Which biaxial strain in the (010) plane gives YNbO4 (P2/c) a mean nearest-neighbour distance of 1.9899 Å, within 0.0010 Å, is the question here, and calculations with PBE in Quantum ESPRESSO settle it. We restrict the runs to -1.5, -0.75, 0, +0.75 and +1.5 %, and no intermediate settings are computed.

The first run, at +0.75 %, gives 1.9848 Å.

The value so far is too low. Since stretching a crystal usually moves its atoms apart, the search moves to +1.5 %, which gives 1.9905 Å. The value now falls within the tolerance, which ends the search after two runs.